## Tuning the mean nearest-neighbour distance of Zn5CdSeS5 (P3m1) by biaxial strain in the (10-10) plane

At what biaxial strain in the (10-10) plane is the mean nearest-neighbour distance of Zn5CdSeS5 (P3m1) equal to 2.3566 Å, within 0.0020 Å? Stillinger-Weber calculations in LAMMPS give the answer. The available settings are -1.6, -0.8, 0, +0.8 and +1.6 %, and no others can be run.

The search starts at -1.6 %, with a result of 2.3472 Å. The current value is too low. It is known that stretching a crystal usually moves its atoms apart. This points to 0 %, and the run there gives 2.3642 Å. The last two results, joined by a straight line, hit the target at about -0.72 %. A run at -0.8 %, the nearest setting, gives 2.3554 Å. Close enough to the target. Search finished after three runs.